We seek the pressure at which HgSe (rock salt) has a density of 9.97 g/cm³, within 0.04 g/cm³. The answer comes from r2SCAN calculations in VASP 6.6.1. Only the settings 0, 1.5, 3, 4.5 and 6 GPa are available for runs.

A first run at 0 GPa gives 9.77 g/cm³. A value that is too low calls for a change of setting. Since pressure raises the density, the change went toward 3 GPa. This gave 10.17 g/cm³.

The last two runs define a straight line. It meets the target near 1.5 GPa. The nearest setting we can use is 1.5 GPa, which gives 9.98 g/cm³. This is within the tolerance, and the search ends.